Calculations with PBE0@PBE, run in GPAW, are used to find the thickness of a film with (110) faces that gives AlN (zinc blende) a minimum direct gap of 4.76 eV within 0.02 eV. Before these calculations, the structures were relaxed with PBE, which is not the method used here. Only the settings 4.7, 7.8, 10.9 and 14 Å are available for runs.

The search begins at 4.7 Å, with a result of 4.08 eV. Since the first run was made at an extreme setting and returned a value that was too low, the search can continue in one direction only. The next run used 7.8 Å and gave 4.63 eV. Moving in the same direction, the next run is made at 10.9 Å, since the last step fell short. The result is 4.70 eV. The direction was correct but the distance insufficient, so 14 Å is tried next. It yields 4.75 eV. This value meets the tolerance, and no further runs are needed.